Using FLEUR with PBEsol, we search for the biaxial strain in the (111) plane at which the minimum direct gap of CsCdF3 (cubic perovskite) equals 3.704 eV, allowing 0.020 eV. The geometries used here come from earlier relaxations with PBE. Runs can be performed at 0, +1, +2 and +3 %, but not at any intermediate setting.

We start at 0 %, which gives 4.009 eV. The first run used an end setting of the range and gave a value that is too high, so only settings on one side remain. We therefore continue with +1 %, which gives 3.909 eV.

A straight line through the last two runs reaches the target at about +3.0 %. The nearest available setting, +3 %, gives 3.703 eV. This is within the tolerance, so the search ends here after three runs.